Calculations with r2SCAN in VASP 6.6.1 are used to find the thickness of a film with (100) faces at which the minimum direct gap of NbVO5 (Pmn2_1) is 2.0 eV, within 0.1 eV. All values refer to crystal structures that had been relaxed with PBE in an earlier step. Within the present scheme, calculations are possible exclusively at 3.7, 5.6, 7.4 and 9.3 Å.

The search begins at 5.6 Å, where the value is 2.5 eV. This exceeds the target. To establish which way the value changes, a second run is made at 7.4 Å, with the result 2.4 eV. The last step went in the right direction but not far enough. The next run, at 9.3 Å, further along, gives 2.0 eV. This value meets the target of 2.0 eV within the tolerance, and no further run is needed.